Selection by formation energy within a set of crystals that contain zirconium

This search covers 9 crystals that contain zirconium. The target is a formation energy of -0.5314 eV/atom, within 0.1000 eV/atom. PBEsol calculations in GPAW 26.7.0 are run for one candidate at a time. The candidates and their volumes per atom, known from earlier calculations, are shown in the table below.

| candidate | structure | volume per atom (Å³) |
|---|---|---|
| ZrHfNbSe6 | P3m1 | 21.9 |
| ZrHf2TiVN5 | Imm2 | 10.6 |
| ZrHf2SiO8 | Amm2 | 10.7 |
| Zr4SiGe7 | Cm | 17.5 |
| Zr6C5N | P-31m | 12.5 |
| Zr6TiTe2 | P-62m | 21.2 |
| Sr3Zr3In2C2 | P-4m2 | 23.0 |
| KLaZr2O6 | I-42m | 13.6 |
| ZrTa2Ge3 | P-3m1 | 18.3 |

Earlier results for crystals that contain zirconium show that those with a larger volume per atom mostly have a higher formation energy. This trend guides the choice of candidates.

We start with ZrHf2SiO8. The calculation gives -3.1281 eV/atom. Too low, so we move to a larger volume per atom. The candidate is Zr6TiTe2, at 21.2 Å³. The calculation yields -0.4847 eV/atom. This is the crystal that was looked for. No further candidates need to be checked.